The band gap of CaSe (rock salt) as a function of biaxial strain in the plane normal to [001]: locating the target

We want the biaxial strain in the plane normal to [001] at which the band gap of CaSe (rock salt) comes to 1.98 eV, give or take 0.01 eV, and we are finding it with PBE in the unnamed code. We can carry out the calculations at -3, -2.5, -1.5, -1, -0.5, 0, +0.5, +1.5, +2, +2.5 and +3 %, and at no other settings.

The first run, at 0 %, gives 2.08 eV. That is too high, and one run doesn't tell us which way to go, so we tried -2.5 % next. It gives 1.98 eV. This meets the target of 1.98 eV within the tolerance, and the search is finished.